MgZn4S5 (R3m) and the strain along [11-20] under uniaxial stress needed for a target minimum direct gap

To find where the minimum direct gap of MgZn4S5 (R3m) comes to 2.053 eV, within 0.006 eV, we vary the strain along [11-20] under uniaxial stress and calculate each setting with PBEsol in VASP 6.6.1. Only the settings -3.6, -2.4, -1.2 and 0 % are available for calculation.

A first calculation at 0 % yields 2.179 eV.
No setting lies past the first one, and that first run gives a value that is too high. The search therefore turns to the remaining side and tries -1.2 %, which produces 2.147 eV.
We continue in the same direction to -2.4 % and obtain 2.106 eV.
Fitting a straight line to the last two runs, we expect the target at about -4.0 %. The run at -3.6 %, the nearest setting, returns 2.055 eV.
The value falls inside the tolerance around the target, which ends the search after four runs.